For Ti2VSnSe8 (P-3m1), the question was which biaxial strain in the (0001) plane would bring the density to 5.87 g/cm³, within 0.01 g/cm³. Runs with PBE+D3(BJ) in VASP 6.6.1 were made to settle it. Calculations were limited to the settings -3.6, -2.4, -1.2 and 0 %.

The first run, at -2.4 %, gave 5.96 g/cm³. The result so far was too high. Since stretching a crystal usually lowers its density, the next run used -1.2 %, which gave 5.87 g/cm³. With the result inside the tolerance around the target of 5.87 g/cm³, the search finished after two runs.